This search covers 13 crystals that contain nitrogen. It looks for a transverse speed of sound of 3.413 km/s, within 0.070 km/s. Each run is a MACE-MPA-0 calculation in MACE for a single candidate.

The candidates and their known mean atomic masses are as follows.

| candidate | mean atomic mass (u) |
|---|---|
| Hf5B4N (R-3m) | 95 |
| Lu2In3N5 (Immm) | 76 |
| TiNb2CN2 (P-3m1) | 46 |
| TaVN2 (Imm2) | 65 |
| Ti2V2CN (Pm) | 37 |
| TiVN2 (P-3m1) | 32 |
| HfTiN (Pmn2_1) | 80 |
| V3CN2 (Amm2) | 32 |
| Hf2Ti2NbN5 (Imm2) | 62 |
| YScN2 (P4/nmm) | 40 |
| InN (rock salt) | 64 |
| TiCrCN (Pmmm) | 31 |
| TaMo2N3 (R32) | 69 |

The choice of candidates relies on earlier results for crystals that contain nitrogen. There, the transverse speed of sound mostly falls as the mean atomic mass rises. Those with a higher mean atomic mass mostly have a lower transverse speed of sound. The first candidate is Hf5B4N. Its transverse speed of sound comes out as 2.916 km/s. The result falls short. The search moves to a lower mean atomic mass. The candidate is HfTiN, at 80 u. The result is 3.168 km/s. The target should lie near a mean atomic mass of 65 u, by a straight line through the last two results. TaVN2 has 65 u, the nearest value left. The calculation gives 3.368 km/s. The condition is fulfilled by this crystal. No further candidates are examined.